I tried to identify which of 11 films that contain germanium has a work function matching 4.95 eV within 0.05 eV. For this I ran PBEsol calculations in VASP 6.6.1, one candidate at a time.

From earlier calculations, I already knew the mean nearest-neighbour distance of each candidate. These values are listed here:

```
candidate         crystal structure                    film  mean nearest-neighbour distance (Å)
NiGe(100)                      Pnma                  10.7 Å                                2.343
NiSiGe(110)            half-Heusler                   7.8 Å                                2.354
SrNi2Ge2(100)                I4/mmm                   4.1 Å                                2.430
Co3Ge2(11-20)                 P-6m2                   3.9 Å                                2.365
TaSiGe(0001)                 P3_212                  13.3 Å                                2.596
Fe5Ge3Pb2(10-10)                  –  7 Å, Pb at the surface                                2.446
RuGeO4(010)                    Cmmm                   9.5 Å                                1.892
NiPdSiGe(100)                Pmn2_1                  10.0 Å                                2.334
TaMoSi2GeC(100)                   –   8 Å, C at the surface                                2.238
GdFe2Ge2(100)                I4/mmm                   6.0 Å                                2.414
TiTaGe2(010)                   Amm2                   7.5 Å                                2.622
```

I chose the next candidate based on earlier results for films that contain germanium, where a larger mean nearest-neighbour distance usually comes with a smaller work function.

I began the search with Fe5Ge3Pb2(10-10) and obtained 4.18 eV.

Because the result was too low, I looked for a smaller mean nearest-neighbour distance and chose TaMoSi2GeC(100) at 2.238 Å. I got 4.63 eV.

This was too low, so I chose a crystal with a smaller mean nearest-neighbour distance next: RuGeO4(010), whose mean nearest-neighbour distance is 1.892 Å. It gave 6.20 eV.

In the end, the search gave no crystal in the range I needed. My results and the search rule placed the wanted mean nearest-neighbour distance between 1.892 Å and 2.238 Å, and none of the candidates still open to me has a value there. The nearest result I obtained belongs to TaMoSi2GeC(100), with 4.63 eV.